Locating a crystal with a specified effective hole mass among crystals that contain silver

Among 9 crystals that contain silver, we look for one whose effective hole mass lies within 0.040 mₑ of 0.948 mₑ. The calculations use the unnamed code at the r2SCAN level, one candidate at a time.

The band gap of each candidate is known from earlier calculations and is listed below.

| candidate | band gap (eV) |
|---|---|
| CuAg2SeC3S2N3 (Cm) | 2.254 |
| Mg2GaAgS4 (I-42m) | 2.622 |
| NaAgTe (P4/nmm) | 0.964 |
| LiAgS (I4/mmm) | 2.201 |
| Ag3PS4 (Pmn2_1) | 1.513 |
| Al6Ag2AsP3Te4 (Fmm2) | 0.922 |
| Ga2CuAgTeSe3 (P1) | 0.584 |
| Na7Ag2P3 (C2/m) | 0.614 |
| GaAg2BTe4 (I-4) | 1.118 |

Earlier results for crystals that contain silver show that those with a larger band gap mostly have a larger effective hole mass, and this guides the choice of the next candidate.

The search starts with Al6Ag2AsP3Te4. Its effective hole mass comes out at 0.655 mₑ. As the value falls short of the target, a crystal with a larger band gap is chosen next. This is Ag3PS4, at 1.513 eV, and the result is 0.868 mₑ. The result lies below the target. We therefore move to a larger band gap and try LiAgS (2.201 eV), which gives 1.215 mₑ. After three runs, the workflow stops without finding a suitable crystal. The rule that guided the search, taken together with the values obtained, places the required band gap between 1.513 eV and 2.201 eV. No untried candidate lies within that interval. The nearest value came from Ag3PS4, with 0.868 mₑ.